## The mean nearest-neighbour distance of crystals that contain tin and the search for a match

Can one of 12 crystals that contain tin reach a mean nearest-neighbour distance of 2.1406 Å? A match within 0.0400 Å counts. We test candidates one after another with PBEsol+D3(BJ), run in GPAW. The mean atomic mass of every candidate is already known. The table lists it.

```
candidate,structure,mean atomic mass (u)
Cu2SnS3,Cc,57.0
CdSnSe2,P4/mmm,97.3
CsSnAs,P6_3mc,108.8
Li2AuSn,F-43m,82.4
GeSnC2,P-4m2,53.8
Sn2SbI,P3m1,121.5
Cu2ZnSnSe4,I-42m,78.4
ZnSnO2,I4mm,54.0
SnC,zinc blende,65.4
SnO2,Fd-3m,50.2
SiSn,P-6m2,73.4
AuSn,NiAs type,157.8
```

A rule of thumb guides the next pick. In earlier results for crystals that contain tin, those with a higher mean atomic mass mostly have a larger mean nearest-neighbour distance.

1. The first candidate is Sn2SbI. Its mean nearest-neighbour distance comes out at 3.0219 Å.
2. Too high. SnO2 has a lower mean atomic mass, namely 50.2 u, so it comes next. It gives 1.9068 Å.
3. A linear estimate points to a mean atomic mass near 65.1 u. The nearest remaining candidate is SnC, with 65.4 u. Its result is 2.1625 Å.

That is close enough to 2.1406 Å. The search among the crystals ends here.